Using PET-MAD-S 1.6 as run in UPET 0.3.1, calculations are performed for GaAlN2 (P-4m2) at several values of the biaxial strain in the (001) plane until its strain normal to the plane lies within 0.10 % of 0.96 %. For this question, the available settings are -1, -0.5, +0.5 and +1 %. Runs at any setting in between cannot be made.

As a starting point, a run at +0.5 % yields −0.52 %.

A crystal that is stretched in a plane usually gets thinner across it, as is known from physics. With the current value too low, this fixes the side on which the next setting lies, and −1 % was therefore run. Its result was 1.02 %.

This is close enough to the target to end the search, which took two runs in total.

Between the runs, an interpolation places the exact value of 0.96 % at about −0.942 %.